**Choice of pressure for a target density in LuTaO4 (P-4m2)**

At what pressure does LuTaO4 (P-4m2) have a density of 10.7 g/cm³, to within 0.1 g/cm³? I find out with calculations in GPAW 26.7.0, using PBE. The available settings are limited to 0, 5, 10, 15 and 20 GPa. No other settings can be run.

At 0 GPa the result is 10.1 g/cm³. I next try 5 GPa, because the current value is too low and pressure raises the density. The run gives 10.4 g/cm³. On a straight line through the last two runs the target lies at about 10.0 GPa, so I go to 10 GPa, the nearest setting on offer. It gives 10.7 g/cm³. The result falls inside the tolerance, and I stop the search at this point.